Calculations with PBEsol in VASP are used to determine the strain along [0001] under uniaxial stress at which the mean nearest-neighbour distance of CoSnO3 (R-3) equals 2.0263 Å, within 0.0005 Å. It is assumed that runs are possible at -3, -2, -1 and 0 % and at no other settings.

A first run is made at 0 %, and a value of 2.0352 Å is obtained. It is known that stretching a crystal usually moves its atoms apart. With the current value too high, the setting is therefore moved to -2 %, and 2.0289 Å is obtained. Drawing a straight line through the two most recent results places the target at about -2.8 %. The calculation is carried out at -3 %, the setting closest to this, giving 2.0260 Å. The value of 2.0260 Å at -3 % is close enough to 2.0263 Å, so no further runs are required.